This search looks for the pressure that gives ZrHf2O6 (P-3m1) a mean nearest-neighbour distance of 2.169 Å. The tolerance is 0.002 Å. Each run uses PBE in VASP 6.6.1. Settings are fixed in advance. They are 0, 5, 10 and 15 GPa, and runs are possible at these only.

The first run is at 5 GPa. It gives 2.181 Å. The value so far is too high. It is known that pressure usually brings the atoms closer together. The next setting is therefore 10 GPa. It gives 2.168 Å. The result meets the target of 2.169 Å within the tolerance. The search stops after two runs.